### The ionisation energy of films with (001) faces: locating a crystal with a wanted value

The task is to find which of 13 films with (001) faces has an ionisation energy of 5.00 eV, within 0.20 eV. For this, the ionisation energy of one candidate after another is calculated with LDA, using CP2K 2026.2.

From earlier calculations, the band gap is already available for every candidate. These values are shown below.

| candidate | crystal structure | film | band gap (eV) |
|---|---|---|---|
| ZrTiO4(001) | P2/c | 10.3 Å | 2.21 |
| Sn2PbSe3(001) | – | 9 Å, Sn at the surface | 0.30 |
| TlI(001) | – | 8 Å, Tl at the surface | 2.88 |
| Ga2O3(001) | C2/m | 11.4 Å | 1.12 |
| CdBiS2Cl(001) | Pnma | 18.8 Å | 0.82 |
| NaAsClF5(001) | – | 8 Å, Cl at the surface | 3.47 |
| ScInN2(001) | I4_1/amd | 9.1 Å | 0.24 |
| NaMgSb(001) | P4/nmm | 7.6 Å | 1.21 |
| MgSiO3(001) | Pnma | 4.7 Å | 3.41 |
| Si(001) | diamond | 10.9 Å, H-capped | 1.13 |
| Al3In2N5(001) | – | 10 Å, In at the surface | 0.51 |
| SiGeO4(001) | P2_1/c | 9.3 Å | 2.56 |
| PbS(001) | rock salt | 14.6 Å | 0.51 |

For films with (001) faces, the band gap and the ionisation energy have mostly risen together in earlier results: a larger band gap went with a higher ionisation energy. The next candidate is chosen on this basis.

The search is started with SiGeO4(001). Its ionisation energy comes out as 7.46 eV. A smaller band gap should bring the value down, so CdBiS2Cl(001) is chosen, with 0.82 eV. Its result is 5.18 eV. With this crystal the target is reached, so no further candidates need to be calculated.